Target: a mean nearest-neighbour distance of 2.928 Å (tolerance 0.001 Å) for Sb4Te5S (Pm), adjusted through the shear strain between [100] and [001]. Method: PBEsol+D3, SIESTA. Calculations are available only at 0, +1.2, +2.4 and +3.6 %.

Starting at +2.4 %, the calculation gives 2.922 Å. The value is too low. To determine the direction of change, a second run at 0 % was made, which gives 2.933 Å.

The last two results, connected by a straight line, meet the target at about +1.1 %. At +1.2 %, the closest available setting, the result is 2.928 Å. This meets the target within the tolerance, so the search terminates.